The task is to find the biaxial strain in the (001) plane at which Li2MnF4 (Cmmm) has a density of 3.14 g/cm³, within 0.01 g/cm³, using PBEsol in VASP. Calculations are available only at -2, -1, 0, +1 and +2 %.

At -1 %, the first run gives 3.11 g/cm³. So far the result is too low, and stretching a crystal usually lowers its density. The search therefore continues with -2 %, giving 3.14 g/cm³. This meets the target of 3.14 g/cm³ within the tolerance after two runs.